Matching a required formation energy within crystals that contain aluminium

The task in this entry is to find, among 14 crystals that contain aluminium, one whose formation energy is −1.0079 eV/atom within 0.0500 eV/atom. Each candidate is calculated separately with PET-OMat-S+D3(BJ) in UPET.

The following table collects the mean nearest-neighbour distances of the candidates, taken from earlier calculations.

```
candidate           mean nearest-neighbour distance (Å)
Al8Te2Se3S3 (P3m1)                               2.4550
AlGa7As6P2 (R3)                                  2.3996
AlGa2InTe4 (P3m1)                                2.6403
YAl5N6 (P-3m1)                                   2.0678
Al2GaInAsP3 (Pm)                                 2.3915
LuScAlN3 (Imm2)                                  2.1427
Sr2Al3InS8 (Pm)                                  2.3829
YScAlN3 (Imm2)                                   2.1503
ScAl2Ga2N5 (P1)                                  2.0379
Al5CuS8 (F-43m)                                  2.2900
Al2InN3 (Cm)                                     1.9295
Zn2Al2S5 (P-3m1)                                 2.4165
Al3InP4 (I-42m)                                  2.3806
AlGaB2N4 (Cm)                                    1.6662
```

In earlier results for crystals that contain aluminium, crystals with a larger mean nearest-neighbour distance mostly had a higher formation energy. I rely on this when picking the next candidate. For AlGa7As6P2, the first candidate, the result is −0.2183 eV/atom. The value exceeds the target. Next comes ScAl2Ga2N5, with a smaller mean nearest-neighbour distance of 2.0379 Å, and it gives −1.0133 eV/atom. The search is complete after two runs, since this is the crystal sought.